Among 13 crystals of space group Pnma, one with a density of states near the Fermi level of 0.54 states/eV per atom is sought. The tolerance is 0.02 states/eV per atom. Candidates are calculated one after the other with PBEsol in GPAW 26.7.0. Each candidate already has a calculated volume per atom. The values are as follows.

\begin{tabular}{lr}
\hline
candidate & volume per atom (Å³) \\
\hline
AlAu & 17.145 \\
NbP & 15.846 \\
ZrGe & 18.309 \\
ZrPb & 23.706 \\
TiCu & 13.979 \\
CoSi & 11.379 \\
WP & 14.310 \\
RuAs & 14.930 \\
MnB & 8.143 \\
ZrSi & 17.276 \\
MnAs & 13.621 \\
TiB & 10.409 \\
HfIn & 21.854 \\
\hline
\end{tabular}

Earlier results cover crystals of space group Pnma. In them, a lower density of states near the Fermi level usually accompanies a larger volume per atom. That trend guides which candidate comes next. The opening candidate is AlAu, with a result of 0.23 states/eV per atom. That is too low. The next candidate has a smaller volume per atom. It is CoSi, with a volume per atom of 11.379 Å³. It gives 0.55 states/eV per atom. This is the crystal sought. The search is complete.